Strain along [001] under uniaxial stress and the density of BaSrZrSnO6 (F-43m)

The aim is to find the strain along [001] under uniaxial stress at which the density of BaSrZrSnO6 (F-43m) reaches 6.005 g/cm³, within 0.007 g/cm³. Calculations with PET-OMat-S in UPET are used to answer this. Because the runs were restricted to -1.5, 0, +1.5 and +3 %, intermediate settings are not considered here.

At 0 %, the initial calculation yields 6.053 g/cm³.
As the result is too high and stretching a crystal usually lowers its density, the search moves to +1.5 %. That run gives 6.004 g/cm³.
The result is close enough to the target value of 6.005 g/cm³, so the search ends after two runs.